Target: an elastic constant C12 of 29 GPa, within 6 GPa. Candidates: 11 crystals of space group P-3m1. Each is calculated with MACE-MPA-0 in MACE, one at a time.

The following table gives the mean nearest-neighbour distance of every candidate. The values come from earlier calculations.

```json
[
  {"candidate": "NbV2B2C", "mean nearest-neighbour distance (Å)": 2.1597},
  {"candidate": "Ni6Cu2AuSn3", "mean nearest-neighbour distance (Å)": 2.5706},
  {"candidate": "Li6I3N", "mean nearest-neighbour distance (Å)": 2.4951},
  {"candidate": "Ti3C2N", "mean nearest-neighbour distance (Å)": 2.1395},
  {"candidate": "ScAu2BiO4", "mean nearest-neighbour distance (Å)": 2.1052},
  {"candidate": "TiMoN2", "mean nearest-neighbour distance (Å)": 2.1417},
  {"candidate": "Pb3SeS2", "mean nearest-neighbour distance (Å)": 3.0326},
  {"candidate": "Mn3CdTe4", "mean nearest-neighbour distance (Å)": 2.9183},
  {"candidate": "ScIn2N3", "mean nearest-neighbour distance (Å)": 2.3077},
  {"candidate": "Hf3C2N", "mean nearest-neighbour distance (Å)": 2.2801},
  {"candidate": "Zr3C2N", "mean nearest-neighbour distance (Å)": 2.3239}
]
```

Among crystals of space group P-3m1, earlier results link a larger mean nearest-neighbour distance to a lower elastic constant C12 in most cases. We use this to choose.

A first calculation on ScAu2BiO4 gives 65 GPa. To bring the value down, a crystal with a larger mean nearest-neighbour distance is chosen. This is ScIn2N3 (2.3077 Å), which gives 107 GPa. The result for ScIn2N3 moved away from the target, against the rule of thumb. The mean nearest-neighbour distance is not all that counts. The search continues. To bring the value down, a crystal with a larger mean nearest-neighbour distance is chosen. This is Ni6Cu2AuSn3 (2.5706 Å), which gives 124 GPa. For Ni6Cu2AuSn3, the value moved the wrong way. The mean nearest-neighbour distance is therefore not the only factor. The search goes on. To bring the value down, a crystal with a larger mean nearest-neighbour distance is chosen. This is Pb3SeS2 (3.0326 Å), which gives 28 GPa. That is within the tolerance, so this crystal is the one sought. The search took four runs.